**Pressure as a control parameter for the mean nearest-neighbour distance of Ta4NbC5 (I4/mmm)**

This section determines the pressure at which the mean nearest-neighbour distance of Ta4NbC5 (I4/mmm) equals 2.208 Å to within 0.001 Å, using PBE calculations in CP2K 2026.2. The available runs are restricted to 0, 2, 4 and 8 GPa, and no intermediate settings can be computed.

The initial run is made at 0 GPa and yields 2.225 Å. The current value is too high. It is known that pressure usually brings the atoms closer together. The search therefore moves to 4 GPa, which yields 2.216 Å. A straight line through the last two runs reaches the target at about 7.6 GPa. The nearest available setting, 8 GPa, gives 2.208 Å. The target, 2.208 Å, is thus reached within the tolerance after three runs.